A search through crystals that contain bismuth for a specific Young's modulus

Out of 12 crystals that contain bismuth, the goal is one with a Young's modulus of 179 GPa, within 2 GPa. Candidates are calculated one after another with PET-OMAD-S in UPET.

Previous calculations have already provided the volume per atom of all candidates, as shown here:

```
candidate	structure	volume per atom (Å³)
Li2NbBiO6	R-3	11.2
Mg4CuBi2Sb3	Pm	28.7
CdBi2S4	I-42d	25.7
LuScBiSb	R3m	26.9
Ga4Bi2SbP	I-42m	27.5
AgBiS2	R-3m	21.2
Ca4Ag2PbBi	R-3m	26.6
V2CuBiO7	C2	13.3
Au2Bi	cubic Laves	20.8
Ga3InBiSb2P	Cm	28.3
NaBi	P4/mmm	27.8
Y4GaPd4Bi	P4/m	21.2
```

A rule of thumb from earlier work on crystals that contain bismuth: where the volume per atom is larger, the Young's modulus is mostly lower. This guides the choice here. For Au2Bi, the first one tried, the Young's modulus is 71 GPa. The result is below the target, so I moved to a crystal with a smaller volume per atom, namely Li2NbBiO6 (11.2 Å³). That gives 178 GPa. So this crystal is the one, found after two runs.